The goal is a crystal with a transverse speed of sound of 2.4 km/s. A deviation of up to 0.1 km/s is accepted. There are 9 crystals of two elements to choose from. We calculate them one by one with MACE-MPA-0 in MACE 0.3.16. The following table lists the mean nearest-neighbour distance of the candidates. All values come from earlier calculations.

```json
[
  {"candidate": "Co7Cu", "structure": "P4/mmm", "mean nearest-neighbour distance (Å)": 2.47},
  {"candidate": "In3Ir2", "structure": "P-3m1", "mean nearest-neighbour distance (Å)": 2.74},
  {"candidate": "Sn5C3", "structure": "P-43m", "mean nearest-neighbour distance (Å)": 2.33},
  {"candidate": "AgTe3", "structure": "Im-3m", "mean nearest-neighbour distance (Å)": 3.07},
  {"candidate": "PdPt", "structure": "P4/mmm", "mean nearest-neighbour distance (Å)": 2.78},
  {"candidate": "NiMo3", "structure": "Pm-3n", "mean nearest-neighbour distance (Å)": 2.52},
  {"candidate": "CrSi2", "structure": "P6_222", "mean nearest-neighbour distance (Å)": 2.45},
  {"candidate": "MgCd", "structure": "Pmma", "mean nearest-neighbour distance (Å)": 3.08},
  {"candidate": "In3Au2", "structure": "P-3m1", "mean nearest-neighbour distance (Å)": 2.87}
]
```

The choice follows a trend seen in earlier results for crystals of two elements. Those with a larger mean nearest-neighbour distance mostly have a lower transverse speed of sound. PdPt is calculated first. It gives 1.9 km/s. Too low. The next candidate should have a smaller mean nearest-neighbour distance. In3Ir2, at 2.74 Å, gives 2.0 km/s. Since the result is too low, NiMo3 comes next. Its mean nearest-neighbour distance of 2.52 Å is smaller. The calculation gives 3.1 km/s. The search aimed at 2.4 km/s. From the results and the guiding rule, the mean nearest-neighbour distance of the wanted crystal should fall between 2.52 Å and 2.74 Å. No untried candidate lies there. The value for In3Ir2, 2.0 km/s, came closest. The search therefore ended without a result.